### Adjustment of biaxial strain in the (001) plane to reach a chosen volume per atom for Co3NiSi8 (Pmmm)

The question addressed here is at which biaxial strain in the (001) plane the volume per atom of Co3NiSi8 (Pmmm) equals 12.83 Å³ to within 0.02 Å³. Calculations with PET-OMAD-S in UPET are used to answer it. The available runs are restricted to the settings 0, +1, +2 and +3 %.

Starting at 0 %, the calculation returns 12.56 Å³.

It is known that stretching a crystal usually gives it more volume. With the present value too low, the appropriate next setting is +2 %, and it gives 12.84 Å³.

The result agrees with the target of 12.83 Å³ within the tolerance, so no further run is needed.